The aim is to find the pressure that brings the lattice parameter a of In5Cu6Ag (P3m1) to 3.068 Å, within a tolerance of 0.007 Å. The calculations are carried out with r2SCAN in VASP. No settings other than 0, 2, 4 and 8 GPa could be computed in this series.

The initial run at 0 GPa returned 3.086 Å.

It is known that pressure usually shortens the lattice parameters. As the present value is too high, the search moved to 2 GPa, which gave 3.053 Å. The target of 3.068 Å is bracketed by the results for 0 GPa and 2 GPa, which are neighbours among the available settings. Both miss the tolerance, so no setting is accepted. The result for 2 GPa is the closest, at 3.053 Å. By linear interpolation the target would be reached at about 1.1 GPa.